At which biaxial strain in the (0001) plane does the volume per atom of SiC (R3m) reach 10.164 Å³, within 0.020 Å³? Tersoff calculations in LAMMPS answer this. Only -1, -0.5, 0, +0.5 and +1 % are available as settings for the runs.

The first run, at 0 %, gives 10.355 Å³. So far the result is too high, and stretching a crystal usually gives it more volume. The search therefore moves to −1 % and obtains 10.174 Å³. The result is close enough to 10.164 Å³, and the search ends here.